Take 13 crystals of space group P4/nmm. We look for a maximum zone-centre phonon frequency without LO shift of 156.6 cm⁻¹, with a tolerance of 10.0 cm⁻¹. We calculate one crystal after another with MACE-MPA-0 in MACE 0.3.16. First, the known values. Earlier calculations give each candidate's mean nearest-neighbour distance, as listed here.

| candidate | mean nearest-neighbour distance (Å) |
|---|---|
| NbAu | 2.870 |
| CaClF | 2.569 |
| VMnP | 2.375 |
| NaLaSO | 2.558 |
| PdSiGe | 2.566 |
| CrMoN | 2.016 |
| KTiBiO4 | 2.124 |
| YClO | 2.475 |
| TaPtGe | 2.582 |
| As2Te2O | 2.522 |
| TaSiAs | 2.618 |
| HfAg | 2.888 |
| PaSb2 | 3.115 |

We can lean on earlier results for crystals of space group P4/nmm. In those, the maximum zone-centre phonon frequency without LO shift is mostly lower where the mean nearest-neighbour distance is larger. So we pick candidates with that in mind.

First up is PdSiGe, which gives 358.9 cm⁻¹. Too high. We move to HfAg, whose mean nearest-neighbour distance is larger at 2.888 Å. That gives 151.0 cm⁻¹. That is close enough to the target. This crystal is the one, and it took two runs to find.